Locating the biaxial strain in the (001) plane at which CsTlCl3 (Fm-3m) reached the desired minimum direct gap

For CsTlCl3 (Fm-3m), the aim was to find the biaxial strain in the (001) plane at which the minimum direct gap came to 1.497 eV, to within 0.010 eV. This was done by calculations with PBE, using CP2K 2026.2. Relaxation of the crystal structures had been carried out earlier, with r2SCAN. Only the settings -3, -2, -1 and 0 % were open to calculation.

At 0 %, the first calculation yielded 1.565 eV. The first run used the extreme setting at one end of the available range, and its value was already too high. Only settings on one side of it could therefore bring the value down, and the next run used -1 %, which gave 1.501 eV. This result met the target of 1.497 eV within the tolerance, which ended the search after two runs.